### A crystal with a set elastic constant C44 among crystals of space group P-6m2 that contain niobium

Which of 14 crystals of space group P-6m2 that contain niobium has an elastic constant C44 of 37.2 GPa, within 7.0 GPa? The elastic constant C44 is calculated for one candidate at a time, with PET-MAD-S 1.6 in UPET.

For each candidate, the mean nearest-neighbour distance is already known from earlier calculations. The values are:

```
candidate	mean nearest-neighbour distance (Å)
Ta4NbP5	2.530
Hf2NbMoN4	2.205
NbW2CN2	2.195
Hf7Nb2	2.898
Ta4NbN5	2.216
NbCu6Mo	2.576
HfTaNb2N4	2.204
Nb4AlSiN2	2.341
TiNbAlC	2.314
Nb2Mo3N5	2.196
Ta2NbN3	2.216
NbRuGe	2.608
TaNb2CN2	2.226
TaNbP2	2.536
```

Earlier results for crystals of space group P-6m2 that contain niobium show a trend. Those with a larger mean nearest-neighbour distance mostly have a lower elastic constant C44. This guides the choice of the next candidate.

Candidate 1 is NbCu6Mo. The calculated elastic constant C44 is 65.7 GPa. Too high. So the next pick has a larger mean nearest-neighbour distance. NbRuGe, with 2.608 Å, gives 45.4 GPa. The result is above the target. Hf7Nb2 has a larger mean nearest-neighbour distance (2.898 Å) and is tried next. It gives 38.6 GPa. The target was 37.2 GPa. This crystal meets it. No further candidates are needed.